Question: at which biaxial strain in the (010) plane does the density of W2MoO9 (Cmmm) reach 5.33 g/cm³, within 0.01 g/cm³? We answer this with PBE calculations in GPAW 26.7.0. The list of possible settings is fixed: -1, 0, +1 and +2 %. Runs at other settings are not possible.

The first run, at 0 %, gives 5.51 g/cm³. The last result is too high. The relevant physics is that stretching a crystal usually lowers its density. +2 % lies on the side this suggests. Its result is 5.33 g/cm³. That is close enough to 5.33 g/cm³. We stop after two runs.